Candidates from crystals of three elements for a given maximum zone-centre phonon frequency without LO shift

Target: a maximum zone-centre phonon frequency without LO shift of 149.57 cm⁻¹, within 20.00 cm⁻¹, for one of 9 crystals of three elements. Calculations are done one at a time with PBE+D4 in the unnamed code. The mean atomic mass, already known, is listed for each candidate:

```
candidate        mean atomic mass (u)
Ga2TeSe (R3m)                      87
Hg2TeSe (R3m)                     152
Al2TeSe (R3m)                      65
KLiSe (P4/nmm)                     42
Zn2TeSe (R3m)                      84
In2TeSe (R3m)                     109
MgZn2O3 (P-3m1)                    34
GaInN2 (R-3m)                      53
Cd2TeSe (R3m)                     108
```

Earlier results for crystals of three elements show that those with a higher mean atomic mass mostly have a lower maximum zone-centre phonon frequency without LO shift. This guides the choice. Run 1 is MgZn2O3. Result: 554.87 cm⁻¹. The result is above target. Next comes In2TeSe, whose mean atomic mass is higher at 109 u, and it gives 206.69 cm⁻¹. Since the value is too high, a crystal with a higher mean atomic mass is chosen next. This is Hg2TeSe, with 152 u, and it gives 158.45 cm⁻¹. Close enough to 149.57 cm⁻¹, so this crystal is the answer. Stopped after three runs.